The task is to find which of 10 films that contain arsenic has an electron affinity of 4.71 eV, within 0.08 eV. We shall calculate the electron affinity with PBEsol in GPAW, taking one candidate after another.

Here is the band gap of each candidate, as found in earlier calculations.

```
candidate        crystal structure    film  band gap (eV)
VZn2BAs4(100)                  I-4   5.3 Å          0.265
AlGaSbAs(11-20)               P3m1   8.4 Å          1.158
AlGaIn2As4(010)                 Cm  10.4 Å          0.762
Al5As3P2(100)                 Imm2   5.9 Å          0.227
AlIn5As6(010)                   Cm  12.7 Å          0.742
In3AsN2(100)                  Imm2   5.6 Å          0.576
Al5AsP4(100)                   I-4  13.1 Å          0.357
Al2InAsP2(100)                Imm2   8.0 Å          1.233
K4ZnAsP(11-20)                 R3m  11.3 Å          0.593
CaBe2As2(11-20)              P-3m1   7.7 Å          1.285
```

Earlier results for films that contain arsenic show that those with a larger band gap mostly have a smaller electron affinity. We use this to guide our choice. We start with Al5As3P2(100), whose electron affinity comes out as 5.20 eV. We are above the target, so we go to Al5AsP4(100), whose band gap is larger at 0.357 eV. This gives 4.75 eV. This is close enough, so this crystal is our answer after two runs.